Of 13 crystals that contain magnesium, which reaches a bulk modulus of 155.3 GPa (tolerance 4.0 GPa)? Each candidate is calculated in turn with MACE-MPA-0 in MACE 0.3.16.

Mean nearest-neighbour distance of each candidate, from earlier calculations:

```
candidate,structure,mean nearest-neighbour distance (Å)
MgBe3O4,Amm2,1.67
Ca2MgGe2Pb,P-4m2,2.97
Mg3Zn4CdTe8,Pm,2.73
Mg2ZnCdO4,Imm2,2.11
MgSi2O4,Imma,1.79
MgZn5O6,P3m1,2.00
MgGaInSnN4,Pm,2.04
MgZn2P2,P-3m1,2.51
MgCd3HgTe5,Imm2,2.86
MgGaCu2,I-4m2,2.70
MgZnSe2,Pmc2_1,2.52
MgTi6AlC2,P4/mmm,2.26
MgCdO2,Pm,2.04
```

Guide for the search: in crystals that contain magnesium, earlier results pair a larger mean nearest-neighbour distance mostly with a lower bulk modulus. The first candidate, MgTi6AlC2, gives 132.2 GPa. A smaller mean nearest-neighbour distance should raise the result. Candidate MgCdO2 (2.04 Å) gives 94.2 GPa. Contrary to the expected trend, MgCdO2 ends up further from the target. The mean nearest-neighbour distance does not account for everything. Since the value is below the target, MgBe3O4 follows, with its smaller mean nearest-neighbour distance of 1.67 Å. It gives 156.2 GPa. That matches the target within tolerance. The search ends with this crystal.